Calculations with r2SCAN+D3(BJ) in GPAW show at which strain along [110] under uniaxial stress the Fermi velocity of AuSbS2 (P4mm) comes to 10.82 ×10⁵ m/s, within 0.01 ×10⁵ m/s. A separate relaxation with PBE+D3(BJ) gave the crystal structures used here. Only the settings -1.2, 0, +1.2 and +2.4 % are available for runs.

At 0 %, the first run yields 10.87 ×10⁵ m/s.

The value is too high. A single run gives no direction, so we try +1.2 %. The result is 10.90 ×10⁵ m/s.

The last two runs suggest, on a straight line, about −2.0 %. So the next run is at −1.2 %, the nearest setting. It gives 10.82 ×10⁵ m/s.

This is within the tolerance, and the search ends.